This brief seeks the biaxial strain in the (100) plane that brings the volume per atom of Sr2ZrSnO6 (I4/m) to 14.03 Å³ within 0.02 Å³, using MACE-MPA-0 in MACE. Runs can be performed only at -0.75, 0, +0.75 and +1.5 %.

Starting at -0.75 % gives 13.91 Å³. The value so far is too low. Since stretching a crystal usually gives it more volume, the next setting is 0 %, which gives 14.04 Å³. That is close enough to 14.03 Å³, and the search finishes here.